Finding the biaxial strain in the (100) plane that gives GaInCu2O4 (Pnnm) a chosen minimum direct gap

For GaInCu2O4 (Pnnm) we are looking for the biaxial strain in the (100) plane that gives a minimum direct gap of 0.56 eV, with a tolerance of 0.02 eV. The calculations use LDA in GPAW. The geometry of each crystal comes from an earlier relaxation with PBE. Keep in mind that runs are possible only at -1, 0, +1 and +2 %, and at no other setting.

At +1 %, our first calculation comes out at 0.35 eV.

The value is below the target, and one point doesn't show us the direction. A second run at 0 % gives 0.45 eV.

The linear estimate from the last two runs is about -1.1 %. We take -1 %, the nearest setting we have, which gives 0.56 eV.

Close enough, so no further runs are needed.